HfIrRu2O8 (Pmmm): the biaxial strain in the (100) plane that gives a wanted mean nearest-neighbour distance

Question: which biaxial strain in the (100) plane gives HfIrRu2O8 (Pmmm) a mean nearest-neighbour distance of 2.0249 Å, to within 0.0020 Å? Runs with Quantum ESPRESSO at the PBE level settle it. The calculations are limited to 0, +1.5, +3 and +4.5 %.

At 0 %, the starting value is 1.9956 Å.
Because stretching a crystal usually moves its atoms apart, a result that is too low points to +3 %. That run gives 2.0237 Å.
The result is within tolerance, which ends the search after two runs.